Strain along [100] under uniaxial stress needed to reach a target volume per atom in Pd2Rh (C2/m)

We look for the strain along [100] under uniaxial stress at which the volume per atom of Pd2Rh (C2/m) equals 14.429 Å³, allowing a tolerance of 0.005 Å³. The answer comes from calculations with PET-MAD-S 1.6 in UPET. For this question, results exist at -2.25, -1.5, -0.75 and 0 % only.

The search starts at 0 %, and the value there is 14.494 Å³.

The value so far is too high. Since stretching a crystal usually gives it more volume, the next setting to try is -0.75 %, which gives 14.462 Å³.

A straight line through the last two runs reaches the target at about -1.52 %. The nearest available setting is -1.5 %, which gives 14.431 Å³.

This is within the tolerance, so the search ends here.

Each run mentioned above appears in the table below, listed in the order of execution.

| strain (%) | volume per atom (Å³) |
|---|---|
| 0 | 14.494 |
| -0.75 | 14.462 |
| -1.5 | 14.431 |